The task: find the biaxial strain in the (010) plane at which IrRu3O8 (Cmmm) has a density of 8.07 g/cm³, to within 0.02 g/cm³. Each run is a PBE calculation in CP2K. The choice is limited to -2, -1, 0, +1 and +2 %, the only settings at which runs can be made.

The first run, at -2 %, gives 8.26 g/cm³. Because stretching a crystal usually lowers its density, a value that is too high points to -1 %. That run gives 8.14 g/cm³. Draw a straight line through the last two results: it hits the target near -0.4 %. The nearest setting we can use is 0 %, and it gives 8.02 g/cm³. No setting hits the target. The neighbours -1 % and 0 % give results on either side of 8.07 g/cm³, but neither is within the tolerance. The closer one is 0 %, with 8.02 g/cm³. A straight line between the two reaches 8.07 g/cm³ at about -0.4 %.